The question is which of 11 crystals with the rock-salt structure has a linear thermal expansion coefficient at 300 K of 6.17 ×10⁻⁶/K, to within 1.00 ×10⁻⁶/K. The linear thermal expansion coefficient at 300 K is calculated for one candidate at a time with PBEsol in VASP 6.6.1. The table below gives the shear modulus of every candidate, taken from earlier calculations.

```
candidate  shear modulus (GPa)
LiCl                     23.88
BaSe                     22.80
BaTe                     17.80
CsI                       4.43
ZrB                      86.73
CsF                      10.95
AgCl                      7.73
SrTe                     21.76
KBr                       8.16
TlCl                      7.61
MgTe                     33.17
```

As a guide: in earlier results for crystals with the rock-salt structure, a higher shear modulus usually came with a smaller linear thermal expansion coefficient at 300 K.

The calculation for TlCl, the first candidate, gives 36.06 ×10⁻⁶/K. Since that is too high, MgTe is run next for its higher shear modulus (33.17 GPa). It gives 18.61 ×10⁻⁶/K. That is too high, so a crystal with a higher shear modulus is next: ZrB, whose shear modulus is 86.73 GPa. It gives 5.67 ×10⁻⁶/K. That is the one. Three runs in all.